We searched 14 crystals with the Heusler structure for one with a density of 7.07 g/cm³, within 0.20 g/cm³, calculating the density of each candidate in turn with PET-OMat-S in UPET 0.3.1.

The mean atomic mass of each candidate was already known and is listed below.

| candidate | mean atomic mass (u) |
|---|---|
| Ni2CuW | 91.19 |
| FeOs2Sn | 138.75 |
| NiAg2Sn | 98.29 |
| AlCo2Ru | 61.48 |
| AlRu2W | 103.24 |
| In2NiAg | 99.05 |
| Ti2PtMo | 96.69 |
| TiCo2Bi | 93.68 |
| Li2AgBi | 82.68 |
| TiAlFe2 | 46.63 |
| Ti2CuMo | 63.81 |
| LaInCu2 | 95.21 |
| Ru2ReSi | 104.11 |
| AlGaRu2 | 74.71 |

Previous results for crystals with the Heusler structure pointed to a higher density in those with a higher mean atomic mass, and this served as the guide for the search.

Ru2ReSi was taken first, and its density came out at 12.41 g/cm³. With the result too high, we chose Ti2CuMo, whose mean atomic mass of 63.81 u was lower. Its calculation gave 7.02 g/cm³. That result matched 7.07 g/cm³ within the tolerance, so the search stopped after two runs.